Choosing among crystals that contain molybdenum to match a set formation energy

The aim is to find a crystal among 12 crystals that contain molybdenum whose formation energy is -2.14 eV/atom, accurate to 0.08 eV/atom. Candidates are run one at a time with PBEsol in Quantum ESPRESSO 7.5.

The mean atomic mass of all candidates is already available, as shown in the following table.

```
candidate	structure	mean atomic mass (u)
NaMoSO	R3m	41.75
TiMoPb2O6	P4/mmm	65.42
TiMoN	I4_1md	52.61
W2MoSi4Ge2	C2	80.14
WMo3C4	Imm2	64.97
V3Mo	Cmcm	62.19
TiMo3N4	P6_3/mmc	48.97
NbMo	Imm2	94.43
Li4CrMoO8	Amm2	21.69
MnWMoB2	Cmmm	71.27
NbW4MoC6	P-6m2	83.02
Au2MoO4	spinel	79.13
```

The choice is guided by earlier results for crystals that contain molybdenum, in which candidates with a higher mean atomic mass mostly have a higher formation energy.

1. A first calculation, for TiMo3N4, yields a formation energy of -0.93 eV/atom.
2. This is above the target, so we move to a crystal with a lower mean atomic mass, namely Li4CrMoO8 (21.69 u), which gives -2.10 eV/atom.

The result meets the target of -2.14 eV/atom, so this is the crystal we wanted.